Here we go through 13 crystals of two elements, calculating the maximum zone-centre phonon frequency without LO shift of one at a time with rVV10 in the unnamed code, until one reaches 665.0 cm⁻¹ within 20.0 cm⁻¹.

The table below lists the mean nearest-neighbour distance of each candidate, taken from earlier calculations.

```
candidate         mean nearest-neighbour distance (Å)
ThN (rock salt)                                 2.608
SiS2 (P2_1/c)                                   2.155
MoO2 (R3m)                                      2.055
InS (P6_3/mmc)                                  2.567
InS (P-6m2)                                     2.567
ReTe2 (Pa-3)                                    2.741
SiS2 (CdI2 type)                                2.336
YI (P-3m1)                                      3.139
ZnS (rock salt)                                 2.573
NbN (rock salt)                                 2.230
AsS2 (C2/m)                                     2.227
BeCl2 (Ibam)                                    2.039
GaS (P6_3/mmc)                                  2.372
```

The choice is guided by a trend seen in earlier results for crystals of two elements: a larger mean nearest-neighbour distance mostly means a lower maximum zone-centre phonon frequency without LO shift.

Our first choice is ReTe2, with a result of 163.9 cm⁻¹.

The result is below the target. Next is BeCl2, with a smaller mean nearest-neighbour distance of 2.039 Å, which gives 664.5 cm⁻¹.

The search ends here, since this crystal is the one sought.